### Progress report: strain along [001] under uniaxial stress and the minimum direct gap of PtS (P4_2/mmc)

The aim of this search is the strain along [001] under uniaxial stress that brings the minimum direct gap of PtS (P4_2/mmc) to 1.852 eV within 0.007 eV. All runs use HSE06 in VASP. The starting point was a set of structures relaxed earlier with PBEsol. I can only run calculations at the following settings: -0.5, 0, +0.5 and +1 %.

My first calculation was at 0 %. The result is 1.837 eV. The value is below the target, and with a single point I cannot tell which way to move. I tried +0.5 % next and got 1.801 eV. Since the result moved away from the target, I reversed direction to -0.5 %. There the value is 1.871 eV. No setting meets the tolerance. The target of 1.852 eV lies between the results for -0.5 % and 0 %, which are neighbours among the available settings, but neither result is close enough. The closer of the two is 0 %, at 1.837 eV. A straight line between the two results reaches the target at about -0.22 %.